We search 9 crystals that contain oxygen for a minimum direct gap of 1.317 eV, within 0.100 eV. The calculations use PBE+D3(BJ) in VASP 6.6.1. One candidate is done at a time. Before these calculations, the structures were relaxed with LDA.

For each candidate the mean atomic mass is available in advance:

\begin{tabular}{lr}
\hline
candidate & mean atomic mass (u) \\
\hline
Si3GeO8 (C2) & 24 \\
KNO3 (Pnma) & 20 \\
MgZnO2 (P-4m2) & 30 \\
CaZnO2 (P-4m2) & 34 \\
MgZn3O4 (C2/m) & 36 \\
MgSiO3 (R-3) & 20 \\
Al2O3 (C2/m) & 20 \\
Zn3SnO4 (C2/m) & 47 \\
CsKO (half-Heusler) & 63 \\
\hline
\end{tabular}

Among crystals that contain oxygen, earlier results link the two properties. When the mean atomic mass is higher, the minimum direct gap is mostly smaller. The choice follows this.

For KNO3, the first candidate, the calculation gives 2.907 eV.

Since the result is too high, the next candidate has a higher mean atomic mass. This is CaZnO2, with 34 u. Its result: 2.076 eV.

Linear estimate from the last two results: a mean atomic mass of about 47 u. The nearest remaining candidate is Zn3SnO4 (47 u). Result: 1.368 eV.

This is the crystal that was sought.